Calculations with PET-MAD-S 1.6+D3(BJ) in UPET were used to find the biaxial strain in the (001) plane giving HfSO (P2_13) a mean nearest-neighbour distance of 2.2347 Å, within 0.0010 Å. Only the settings -0.75, 0, +0.75 and +1.5 % were available for the runs.

At +1.5 %, the first run gave 2.2412 Å.

The value so far was too high. Since stretching a crystal usually moves its atoms apart, the next run used 0 %, which gave 2.2380 Å.

The step had helped but fell short, and a run further on at −0.75 % gave 2.2320 Å.

Between the neighbouring settings −0.75 % and 0 % the result passed through 2.2347 Å, but no available setting came within the tolerance. The closest result, 2.2320 Å, came from −0.75 %. A linear estimate put the crossing at about −0.41 %.